Here is our question. At which biaxial strain in the (001) plane does the density of TiS3 (P2_1/m) reach 3.295 g/cm³, within 0.007 g/cm³? We answer it with SevenNet-l3i5+D3(BJ) calculations in SevenNet 0.13.0. Only the following settings can be chosen for a run: -1, 0, +1 and +2 %.

The first run is at -1 %. It gives 3.440 g/cm³. The current value is too high. Here the physics helps, since stretching a crystal usually lowers its density. The next setting is therefore 0 %. It gives 3.390 g/cm³. The last two runs define a straight line. That line hits the target near +1.9 %. We run at +2 %, the nearest setting, and obtain 3.294 g/cm³. That is what we wanted. The target of 3.295 g/cm³ is reached within the tolerance, and the search ends after three runs.